### ZrHf2GeO8 (P2/m): adjusting the biaxial strain in the (001) plane to match a given volume per atom

In this exercise we ask at which biaxial strain in the (001) plane the volume per atom of ZrHf2GeO8 (P2/m) reaches 11.650 Å³, within 0.009 Å³. We answer it with PBEsol calculations in VASP. Keep in mind that results can be obtained for -1.5, -1, -0.5 and 0 % only, so those are the settings we can check.

We start at 0 %. The result is 11.724 Å³. With the result too high, we use a piece of physics: stretching a crystal usually gives it more volume. That puts the next setting at -1 %, and the calculation gives 11.633 Å³. Since the target falls between the runs at -1 % and 0 %, the next setting is -0.5 %, in between. The result is 11.679 Å³. The search ends without a match. The target of 11.650 Å³ falls between -1 % and -0.5 %, two neighbouring settings, and neither is close enough. The better of them is -1 %, at 11.633 Å³. A straight line between their results crosses the target at about -0.82 %.